One at a time, 10 crystals that contain zirconium are calculated with HSE06@PBE in GPAW until one has a band gap of 3.274 eV, within 0.200 eV. Relaxation of the structures was done first, with PBEsol.

Each candidate's mean atomic mass is known beforehand. The values are as follows.

| candidate | mean atomic mass (u) |
|---|---|
| Sr2ZrHfO6 (Pmma) | 54 |
| ZrSi2GeSn2N8 (Pm) | 41 |
| ZrAl2PbO6 (P4/mmm) | 45 |
| Rb2Zr2O5 (P4/mmm) | 48 |
| Ba4ZrHfPb2O12 (I4/mmm) | 71 |
| ZrHfSe4 (Pmmn) | 98 |
| ZrHf2Si3O12 (P1) | 40 |
| ZrHfS4 (Cmmm) | 66 |
| ZrGe2O6 (C222) | 37 |
| ZrHfSn2O6 (P4/mmm) | 60 |

Earlier results for crystals that contain zirconium show that those with a higher mean atomic mass mostly have a smaller band gap. This guides the choice here, though the rule is drawn from crystals that contain zirconium only. The first candidate is ZrHfS4, with a band gap of 1.231 eV. The result falls short. Choosing a lower mean atomic mass leads to ZrAl2PbO6 (45 u), which gives 3.284 eV. This crystal is the one sought. The search is complete after two runs.